**Finding the pressure that gives PbClF (P4/nmm) a chosen lattice parameter c**

At what pressure does the lattice parameter c of PbClF (P4/nmm) reach 6.9636 Å, within 0.0100 Å? We answer this with calculations using PBEsol in VASP 6.6.1. Only the following settings are available for runs: 0, 2, 4 and 6 GPa.

The first run, at 0 GPa, gives 7.1847 Å. Our current result is too high. We know that pressure usually shortens the lattice parameters, and this tells us to move to 4 GPa. There the value is 7.0200 Å.

From a straight line through the last two points we estimate 5.4 GPa. The closest setting available is 6 GPa, giving 6.9623 Å. That is within the tolerance, and the search is complete.